### Screening crystals that contain gallium for their band gap

We look among 16 crystals that contain gallium for one with a band gap of 0.33 eV, within 0.07 eV. The band gap is calculated with rev-vdW-DF2 in CP2K 2026.2, one candidate after another.

The following table gives the mean nearest-neighbour distance for each candidate. All values come from earlier calculations.

```
candidate,structure,mean nearest-neighbour distance (Å)
GaIn2Bi2P,I-4m2,2.717
AlGaIn2As2P2,Pm,2.465
LiGaO2,I4_1/amd,1.991
AlGaInN3,P2_1,1.958
AlGa2InAs2P2,Pm,2.445
Al3Ga2Sb5,Imm2,2.691
AlGa2P3,P3m1,2.380
GaPd,CsCl type,2.691
GaInSbAs,Pmm2,2.630
LaYGa4Rh6,P6/mmm,2.626
AlGa2In3N6,Cm,2.017
Ga2InSb3,Imm2,2.721
GaInSbAs,R3m,2.657
Nb3AlGa2N8,Pm,1.933
GaBP2,R3m,2.081
GaSb,zinc blende,2.697
```

Earlier results for crystals that contain gallium show that those with a larger mean nearest-neighbour distance mostly have a smaller band gap. We use this to guide the choice among the candidates. We begin with AlGaInN3, whose band gap comes out at 1.53 eV. We are above the target, so a crystal with a larger mean nearest-neighbour distance comes next. For AlGa2P3, with 2.380 Å, the value is 1.65 eV. Contrary to the rule of thumb, AlGa2P3 takes us further from the target. The mean nearest-neighbour distance evidently does not decide the matter alone, and we continue. Since the value is too high, we choose Ga2InSb3, which has a larger mean nearest-neighbour distance of 2.721 Å. The calculation yields 0.00 eV. If the value changed linearly with the mean nearest-neighbour distance, the target would lie at about 2.653 Å. Of the candidates still open, GaInSbAs (R3m) (2.657 Å) is the closest, and it gives 0.00 eV. This is too low, so the next candidate should have a smaller mean nearest-neighbour distance. We take AlGaIn2As2P2, with a mean nearest-neighbour distance of 2.465 Å, and obtain 0.34 eV. Since the result falls within the tolerance, the search ends with this crystal.